Finding the strain along [0001] under uniaxial stress that gives AuSn (NiAs type) a chosen transverse strain

At what strain along [0001] under uniaxial stress does the transverse strain of AuSn (NiAs type) reach -0.429 %, within 0.040 %? Calculations with r2SCAN in GPAW answer this. Calculations can be done for -1.5, -0.75, +0.75 and +1.5 % and for no other setting.

The first setting tried is -0.75 %. It yields 0.210 %. The value so far is too high. Since a crystal that is stretched in one direction usually shrinks across it, the next setting is +1.5 %. It gives -0.425 %. This meets the target, -0.429 %, within the tolerance. The search took two runs.